Calculations with LAMMPS at the rigid-ion Morse level are used to find the strain along [0001] under uniaxial stress at which CrFeO3 (R-3) has a transverse strain of -0.7 % ± 0.1 %. The permitted settings are -2.4, -1.2, +1.2 and +2.4 %. No other values can be requested.

At +1.2 %, the first calculation yields -0.3 %. +2.4 % is chosen next. The value so far is too high, and a crystal that is stretched in one direction usually shrinks across it. The run with +2.4 % gives -0.7 %. The result matches -0.7 % within the tolerance. The search ends after two runs.